At what strain along [11-20] under uniaxial stress does the density of Si4SnC5 (R3m) reach 4.41 g/cm³, within 0.01 g/cm³? Calculations with LDA in CP2K 2026.2 answer this question. Runs are possible at -1.5, 0, +1.5 and +3 % and at no other setting.

At 0 %, the calculation yields 4.37 g/cm³. The current value is too low. Since stretching a crystal usually lowers its density, the setting should move accordingly. The next run uses −1.5 %. Its value is 4.41 g/cm³. The result falls within the tolerance around the target. The search is complete after two runs.